A screen of point defects in crystals that contain lutetium by change in volume per atom

Which of 12 point defects in crystals that contain lutetium has a change in volume per atom of 1.212 %, within 0.200 %? This is answered by calculating the change in volume per atom of one candidate at a time, with SevenNet-0 in SevenNet 0.13.0. The following table collects the distance to the site's neighbours of the candidates, as found in earlier calculations.

```
candidate,crystal structure,defect,mean distance to neighbours (Å)
CeLuMgGe2,Cmmm,25% Si,2.9353
LuNi2B2C,I4/mmm,"Mn-doped, cell of 30 atoms",2.0737
LuBi2ClO4,P4/mmm,"S-doped, cell of 32 atoms",3.5698
LuVO4,I4_1/a,"Ta-doped, cell of 24 atoms",1.8863
LuFe2,cubic Laves,6.25% Cu,2.5837
LaLuTa2O8,C2,"Nb-doped, cell of 24 atoms",1.9178
LuYO2F2,R3m,"S-doped, cell of 24 atoms",2.8712
LuPtBi,half-Heusler,25% Ni,2.8190
LuScSi2O7,C2,"F-doped, cell of 33 atoms",2.0457
LaLuO3,P3m1,"Sc-doped, cell of 30 atoms",2.0602
LuInCu2,Heusler,"Ag-doped, cell of 32 atoms",2.8474
LuOs3B2,P6/mmm,"P-doped, cell of 36 atoms",2.3393
```

Within point defects in crystals that contain lutetium, previous results show an opposite trend between the two properties: as the distance to the site's neighbours increases, the change in volume per atom mostly decreases. The next candidate is chosen with this in mind.

First, CeLuMgGe2 with 25% Si is calculated. Its change in volume per atom is -1.424 %.

That is below the target. The next candidate therefore has a smaller distance to the site's neighbours: LuFe2 with 6.25% Cu, at 2.5837 Å, which gives -0.364 %.

Drawing a straight line through the last two points gives a distance to the site's neighbours of roughly 2.0609 Å for the target, and the nearest remaining candidate, Sc-doped LaLuO3 (2.0602 Å), yields -0.351 %.

To bring the result up, the search picks a crystal with a smaller distance to the site's neighbours: Nb-doped LaLuTa2O8 (1.9178 Å). It gives 0.294 %.

Too low, so the next choice is Ta-doped LuVO4, whose distance to the site's neighbours is smaller (1.8863 Å). The result is 1.367 %.

The search stops here, since this crystal is the one that was looked for.